The electron affinity of MgZnSeS (P3m1) should come to 3.974 eV, within 0.030 eV. The thickness of a film with (11-20) faces that achieves this is sought with LDA in GPAW. Geometries were taken from PBE relaxations done before these calculations. Runs are possible only at 4, 8.1, 12.1 and 16.1 Å.

A first calculation at 16.1 Å returns 4.209 eV.
Already at an end of the range, the first run gave a value that is too high. That leaves settings on one side only. Next is 8.1 Å, which gives 3.969 eV.
That is within the tolerance of the target, so the search ends.